## Target formation energy: a search among crystals of space group C2/m

Which of these 9 crystals of space group C2/m has a formation energy of −1.827 eV/atom, to within 0.080 eV/atom? We find out by calculating candidates one after another with PBE in SIESTA 5.4.2. We already have the mean atomic mass for all candidates, as shown in the table.

\begin{tabular}{lr}
\hline
candidate & mean atomic mass (u) \\
\hline
Sn6SeS5 & 79.29 \\
PdPt & 150.75 \\
LiTaO3 & 47.18 \\
CoAu2Rh & 138.95 \\
Li3Cu2Cl5 & 32.52 \\
NiPd & 82.56 \\
Mn3WO8 & 39.72 \\
CdBiS2Br & 93.08 \\
YSc4Al2N7 & 30.05 \\
\hline
\end{tabular}

Earlier results for crystals of space group C2/m show that a higher mean atomic mass mostly goes with a higher formation energy. We use that to guide the choice.

Our first run is on PdPt, which gives −0.022 eV/atom. The result is above target, so a lower mean atomic mass is called for. Sn6SeS5 has 79.29 u and comes out at −0.540 eV/atom. Too high. Next is YSc4Al2N7, whose mean atomic mass is lower at 30.05 u, and it gives −1.800 eV/atom. This crystal fits the requirement, which wraps up the search after three runs.